**The minimum direct gap of MoTeSe (P-6m2) as a function of biaxial strain in the (0001) plane, with a search for a target value**

For MoTeSe (P-6m2), I want the biaxial strain in the (0001) plane that puts the minimum direct gap at 0.77 eV, within 0.03 eV. The runs use HSE03 in VASP 6.6.1. The calculations start from structures previously relaxed with rev-vdW-DF2. Runs were possible only at -2.4, -1.2, 0, +1.2 and +2.4 %, so the answer is limited to these settings.

I start at +2.4 %, which gives 0.54 eV.

The first run uses the setting at one end of the range and gives a value that is too low. Only settings on one side remain, so +1.2 % comes next. It gives 0.66 eV.

The last two runs, joined by a straight line, point to about +0.1 %. I take 0 % as the nearest setting and obtain 0.79 eV.

This is within the tolerance, so I stopped after three runs.